We determine at what pressure the mean nearest-neighbour distance of AlHO2 (Pmn2_1) comes to 1.3631 Å within a tolerance of 0.0009 Å. The calculations are carried out with PBE in VASP 6.6.1. The setup permits computations at 0, 2.5, 5 and 10 GPa, and no further settings are included in the series.

The first run, at 0 GPa, gives 1.3688 Å. As the current result is too high and pressure usually brings the atoms closer together, the search continues on the side this indicates, with 2.5 GPa. That run gives 1.3633 Å. The target of 1.3631 Å is thus met within the tolerance, which concludes the search.